### Finding the biaxial strain in its plane that gives CrMoGe2Te6 (single layer) the wanted mean nearest-neighbour distance

Which biaxial strain in its plane gives CrMoGe2Te6 (single layer) a mean nearest-neighbour distance of 2.6130 Å, within 0.0010 Å? Calculations with PET-OMat-S in UPET 0.3.1 settle this. Only -2, -1, 0, +1 and +2 % are available as settings for the runs.

Our first run uses 0 % and returns 2.6250 Å. With the value too high, we turn to −2 %, because stretching a crystal usually moves its atoms apart. This run gives 2.6102 Å. The target lies between the results at −2 % and 0 %, so we try −1 %, which lies between them. It gives 2.6174 Å. Between −2 % and −1 % there is no further setting to try, and neither result falls within the tolerance of the target. The best we have is −2 %, which gives 2.6102 Å. Interpolating linearly, 2.6130 Å would lie at about −1.6 %.